The question was at which share of Si replaced by Ge the volume per atom of W2MoSi6 (C222) would reach 13.559 Å³, within 0.090 Å³, and we answered it with PBE calculations in VASP. Only the settings 0, 16.7, 50, 83.3 and 100 % are admissible for the calculations.

We opened with a run at 50 %. It returned 14.499 Å³. The value so far was too high. One point could not tell us the direction, so a second run at 83.3 % was needed, and it gave 15.144 Å³.

The linear estimate from the last two runs put the target at about 1 %, so we went to 0 %, the nearest available setting. That gave 13.595 Å³. That landed within the tolerance, which ended the search.